Runs with PBEsol in SIESTA 5.4.2 are used to find the thickness of a film with (101) faces at which the density of states near the Fermi level of Co2NiSi6 (I4/mmm) equals 0.382 states/eV per atom within 0.007 states/eV per atom. All structures were taken after a relaxation with PBE. Calculations are available only at the following settings: 3.7, 7.4, 11.1 and 14.8 Å.

The first run, at 7.4 Å, gives 0.460 states/eV per atom. The value is above the target, but the direction is not yet known, so we try 14.8 Å. This gives 0.349 states/eV per atom. The target lies between the results at 7.4 Å and 14.8 Å, so 11.1 Å comes next. It gives 0.383 states/eV per atom. The run at 11.1 Å gives 0.383 states/eV per atom, which meets the target. That ends the search after three runs.

The following table summarises each of these runs in the order in which they were made.

```
thickness (Å)  DOS within 0.2 eV of the Fermi level (states/eV per atom)
7.4                                                                0.460
14.8                                                               0.349
11.1                                                               0.383
```